# Control of density in Ti2CN (P4/mmm) by biaxial strain in the (100) plane

This study identifies, by calculation, the biaxial strain in the (100) plane required for the density of Ti2CN (P4/mmm) to equal 5.096 g/cm³ within 0.007 g/cm³. All runs use PET-OMat-S as implemented in UPET 0.3.1. No settings other than 0, +0.5, +1 and +1.5 % were included in the calculations.

The first calculation, at 0 %, gives 5.115 g/cm³.

The result to date is too high. It is established that stretching a crystal usually lowers its density, so the search continues with +1 %, for which a value of 5.041 g/cm³ is obtained.

Since the target falls between the values obtained at 0 % and +1 %, an intermediate setting, +0.5 %, is chosen next. It gives 5.078 g/cm³.

The target of 5.096 g/cm³ lies between the results for the adjacent settings 0 % and +0.5 %, yet neither falls within the tolerance. The closer of the two is +0.5 %, at 5.078 g/cm³, and linear interpolation places the target at approximately +0.26 %.